This search concerns Nb (bcc): which pressure brings its Drude plasma energy to 9.67 eV, within 0.04 eV? Each run is a calculation with MS2 in VASP 6.6.1. Runs can be carried out at the following settings only: 0, 4, 8 and 16 GPa.

A first run is made at 0 GPa. It gives 9.28 eV. Since the first run was made at an extreme setting and returned a value that was too low, the search can continue in one direction only. The next run used 4 GPa and gave 9.47 eV.

Drawing a straight line through the last two results places the target at about 8.2 GPa. The run is made at 8 GPa, the nearest setting, and gives 9.66 eV. The result lies within the tolerance of the target value, so the search is complete after three runs.